For CoNiPt (P3m1), a density of 13.24 g/cm³ is wanted, within 0.01 g/cm³. The strain along [11-20] under uniaxial stress that gives it is found from SevenNet-l3i5 calculations in SevenNet 0.13.0. Calculations can be carried out at -0.75, 0, +0.75 and +1.5 %, and at no other settings.

The first run is made at -0.75 %. It gives 13.31 g/cm³. The present value is too high. The side to search is set by a known relation: stretching a crystal usually lowers its density. Accordingly +0.75 % is used. It yields 13.24 g/cm³. This lies within the tolerance of the target. The search is finished after two runs.